### Search for a given bulk modulus among crystals that contain silicon

Which of 15 crystals that contain silicon has a bulk modulus of 238.1 GPa, within 7.0 GPa? Candidates are calculated one after another with MACE-MPA-0 in MACE. From earlier calculations, the volume per atom of every candidate is already known:

\begin{tabular}{lrr}
\hline
candidate & structure & volume per atom (Å³) \\
\hline
CoPt5Si5Ge & Pm & 14.258 \\
Ti2CoWSi4 & Pm & 13.678 \\
Ni2Pt4Si3 & Amm2 & 13.950 \\
FeCoSi4 & R-3m & 12.997 \\
NiWSi2 & P4/mmm & 12.752 \\
Ta2VSiC2 & I4mm & 13.123 \\
Si20Sn3C & P3m1 & 21.117 \\
Pd3Ru3Si2Ge & P-6 & 14.249 \\
WMo2Si6 & C222 & 13.438 \\
Ti3IrSi4 & Pm & 14.277 \\
Si3N4 & P6\_3/m & 10.582 \\
Hf3PtSi4 & Pm & 16.799 \\
PtRuSiGe & Pmc2\_1 & 15.240 \\
Si7Ge5 & P3m1 & 21.619 \\
NiPtRuSi6 & Imm2 & 14.982 \\
\hline
\end{tabular}

Within crystals that contain silicon, earlier results link a larger volume per atom to a lower bulk modulus in most cases, which guides the choice of candidates. Ni2Pt4Si3 comes first. Its bulk modulus is 172.5 GPa. The value is below the target. A candidate with a smaller volume per atom, Si3N4 at 10.582 Å³, gives 239.0 GPa. This is the crystal the search was looking for, found after two runs.